**Finding the thickness of a film with (010) faces that gives CdSiN2 (Pna2_1) a target band gap**

The target is a band gap of 2.585 eV for CdSiN2 (Pna2_1), with a tolerance of 0.005 eV. We vary the thickness of a film with (010) faces and compute each setting with HSE06 in the unnamed plane-wave code. We restrict the calculations to the settings 6.7, 10, 13.3 and 16.7 Å, since the setup admits no others.

We begin with a run at 10 Å. It gives 2.613 eV.

Too high. A single run gives no direction, so we add a run at 13.3 Å, which yields 2.637 eV.

Since the last step worsens the result, we cross to 6.7 Å and find 2.588 eV.

The value falls within the tolerance. We stop the search.